# Which of the crystals of space group Pmn2_1 reaches a chosen minimum direct gap

The task is to find, among 12 crystals of space group Pmn2_1, a crystal with a minimum direct gap of 0.886 eV within 0.200 eV. We use r2SCAN in VASP and treat the candidates one by one. The crystal structures used here come from an earlier relaxation with PBE. For every candidate the mean atomic mass is already known. The table gives it.

\begin{tabular}{lr}
\hline
candidate & mean atomic mass (u) \\
\hline
Li3AsO4 & 20.0 \\
ZnCdO2 & 52.4 \\
HfMoO5 & 50.6 \\
Li3VO4 & 17.0 \\
CaMgF4 & 23.4 \\
Li3BiO4 & 36.7 \\
SrCa2MgGe2 & 56.2 \\
Li3TaO4 & 33.2 \\
CsClO3 & 43.3 \\
In2SeS & 85.2 \\
TiSiO4 & 23.3 \\
TiWO5 & 44.5 \\
\hline
\end{tabular}

The choice of the next candidate follows a trend seen in earlier results for crystals of space group Pmn2_1: a higher mean atomic mass mostly comes with a smaller minimum direct gap.

We begin with Li3AsO4, which gives 4.944 eV. This result is too high, so we turn to a crystal with a higher mean atomic mass: ZnCdO2, whose mean atomic mass is 52.4 u. It gives 0.485 eV. A linear estimate from the last two results places the target near a mean atomic mass of 49.5 u. We take HfMoO5, the closest of those left at 50.6 u, and obtain 0.972 eV. This is the crystal the search looks for, and the search ends after three runs.